Among 15 crystals that contain gallium, the aim is to find one whose minimum direct gap equals 1.2 eV to within 0.2 eV. Candidates are calculated one after another with HSE06@PBE in GPAW. The crystal structures used in these calculations had previously been relaxed with PBEsol.

The candidates and their known mean atomic mass are listed in the table below.

| candidate | structure | mean atomic mass (u) |
|---|---|---|
| Al5GaAs6 | Pmm2 | 54.5 |
| Al2GaSb2P | Cm | 66.4 |
| AlGa2Sb3 | P6_3mc | 88.6 |
| Al2GaBN4 | I-42m | 23.8 |
| SrLaGaO4 | I4mm | 51.5 |
| AlGa2As2P | Pm | 57.9 |
| Al3GaSb4 | P3m1 | 79.7 |
| ZnAl3GaCdO8 | R3m | 32.6 |
| Al2GaIn3P6 | P3m1 | 54.5 |
| Al2GaInN4 | I-4 | 36.8 |
| Y2GaInO6 | R3 | 45.8 |
| Al2GaAs2P | I-4m2 | 50.8 |
| Ga2Sb2As3P | Pm | 79.8 |
| Cs3GaCl6 | Fm-3m | 68.1 |
| Ga2BP3 | P3m1 | 40.5 |

Within crystals that contain gallium, earlier results link a higher mean atomic mass to a smaller value of minimum direct gap in most cases. The candidates are chosen accordingly. The calculation for Ga2BP3, taken first, yields 1.7 eV. Because the result is too high, Y2GaInO6 is calculated next. Its mean atomic mass of 45.8 u is higher, and it yields 4.6 eV. Contrary to the rule of thumb, Y2GaInO6 lies further from the target than the previous candidate. Other factors besides the mean atomic mass evidently matter, and the search goes on. To bring the value down, the next candidate is Ga2Sb2As3P, with a higher mean atomic mass of 79.8 u. Its result is 1.3 eV. This crystal matches the target 1.2 eV, so the search stops here after three runs.